Zr3HfSe8 (P-43m): setting the mean nearest-neighbour distance with the pressure

Using PBEsol in VASP 6.6.1, we look for the pressure that brings the mean nearest-neighbour distance of Zr3HfSe8 (P-43m) to 2.6436 Å, with a tolerance of 0.0007 Å. The available settings are limited to 0, 0.5, 1 and 2 GPa.

Our first try is at 0 GPa, which gives 2.6571 Å. Our current value is too high, and pressure usually brings the atoms closer together. The search therefore moves to 1 GPa, which gives 2.6501 Å. From a straight line through the previous two runs, the estimate is about 1.93 GPa. The next run is at 2 GPa, as near to it as we can get, giving 2.6434 Å. The search is complete after three runs. The setting 2 GPa gives 2.6434 Å, which meets the target of 2.6436 Å.

Here is a summary of all the runs above, kept in the order in which they were carried out.

| pressure (GPa) | mean nearest-neighbour distance (Å) |
|---|---|
| 0 | 2.6571 |
| 1 | 2.6501 |
| 2 | 2.6434 |